Matching a desired Fermi velocity within crystals that contain copper

To find which of 11 crystals that contain copper has a Fermi velocity of 3.67 ×10⁵ m/s within 0.20 ×10⁵ m/s, calculations with PBEsol in CP2K were carried out candidate by candidate. Prior to these calculations, the structures were relaxed with PBE.

Each candidate's mean atomic mass, known beforehand, is shown below.

```
candidate          mean atomic mass (u)
CoCuC2 (Amm2)                     36.63
CoCuPt2 (P-6m2)                  128.16
Co3Cu (P-6m2)                     60.09
CuAuSb2 (P-3m1)                  126.01
CuSbSe2 (R3m)                     85.81
CuAuSn2 (P-3m1)                  124.48
Al2CoCu (P-6m2)                   44.11
TiZnNiCu (P4mm)                   58.87
MnCuTe2 (R-3m)                    93.42
MnCuSe2 (R-3m)                    69.11
ZnNi2Cu (Heusler)                 61.58
```

In the search, use was made of the tendency, seen in earlier results for crystals that contain copper, of a higher mean atomic mass to go mostly with a higher Fermi velocity. First, MnCuSe2 was calculated, yielding a Fermi velocity of 7.13 ×10⁵ m/s. Too high a result led to the choice of a crystal with a lower mean atomic mass, namely CoCuC2 (36.63 u), which yielded 2.41 ×10⁵ m/s. Drawing a straight line through the last two results gives a mean atomic mass of about 45.30 u. Calculation of Al2CoCu, the nearest remaining candidate at 44.11 u, yielded 3.67 ×10⁵ m/s. The calculation for Al2CoCu gave 3.67 ×10⁵ m/s, which satisfies the target of 3.67 ×10⁵ m/s, after three runs in total.